### Screening crystals of 5 elements for a given formation energy

The aim is to find, among 11 crystals of 5 elements, a crystal with a formation energy of -3.50 eV/atom, to within 0.10 eV/atom. Each candidate is calculated in turn with r2SCAN in VASP. Earlier calculations supply the following mean nearest-neighbour distances for the candidates.

```
candidate             mean nearest-neighbour distance (Å)
Mg3ZnBe2Cd2S8 (P2)                                 2.2986
Rb2KAsCl5F (I4mm)                                  2.5973
YSc2AlInN5 (C2/m)                                  2.1877
Ga3In2SbAs3N3 (P31m)                               2.1919
GaInCdSiAs4 (I-4)                                  2.4472
Hf2Ti2NbC2N3 (Imm2)                                2.1872
Mg2ZrHfTi2O10 (Cm)                                 1.9562
La3Y3TaNbO14 (P1)                                  2.1062
SrCaTaGaO6 (I-4)                                   2.0897
AlGa3Te2Se2S2 (P1)                                 2.3832
BaSrScNbO6 (R3)                                    2.1478
```

Among crystals of 5 elements, a larger mean nearest-neighbour distance has mostly gone with a higher formation energy in earlier results. This guides which candidate I try next.

1. The search begins with AlGa3Te2Se2S2, with a formation energy of -0.74 eV/atom.
2. Above the target, so the next candidate should have a smaller mean nearest-neighbour distance. Mg2ZrHfTi2O10, at 1.9562 Å, gives -3.45 eV/atom.

This crystal fits the requirement. Search complete.